Finding the biaxial strain in the (001) plane that gives InBN2 (P-4m2) a set mean nearest-neighbour distance

Target: a mean nearest-neighbour distance of 1.778 Å for InBN2 (P-4m2), within 0.001 Å. Calculations with PBEsol in Quantum ESPRESSO search over biaxial strain in the (001) plane. Runs can be made at -1, -0.5, 0, +0.5 and +1 % and at no other settings.

Starting at 0 % gives 1.774 Å.

Because stretching a crystal usually moves its atoms apart, a value that is too low points to +1 %. That setting gives 1.783 Å.

A linear estimate from the last two runs puts the target near +0.44 %. The closest setting, +0.5 %, yields 1.779 Å.

That is close enough to 1.778 Å, within tolerance, so no further run is made.